### The strain along [100] under uniaxial stress at which Ta2AsP (Imm2) reaches a target volume per atom

For Ta2AsP (Imm2), we search for the strain along [100] under uniaxial stress that gives a volume per atom of 16.908 Å³ within 0.007 Å³. The calculations use PBE in GPAW 26.7.0. The available settings are 0, +0.75, +1.5 and +2.25 %, and no others.

Our first run uses 0 % and returns 16.771 Å³. The current result is too low. It is known that stretching a crystal usually gives it more volume. The search accordingly steps to +0.75 %, where the value becomes 16.817 Å³. From a linear estimate through the last two runs, the target lies at about +2.23 %. The closest setting we can use is +2.25 %, which gives 16.913 Å³. With this value inside the tolerance, no further run is needed.